The question is which biaxial strain in the (0001) plane gives WSe2 (P6_3/mmc) a minimum direct gap of 1.62 eV, with a tolerance of 0.02 eV. Runs with rev-vdW-DF2 in CP2K settle it. The calculations cover only the settings -2.25, -1.5, -0.75 and 0 %.

A first calculation at 0 % returns 1.51 eV.

The search begins at one end of the available settings. The result lies below the target, which points the search inward. The run with -0.75 % follows and gives 1.61 eV. This lies within the tolerance, and the search ends after two runs.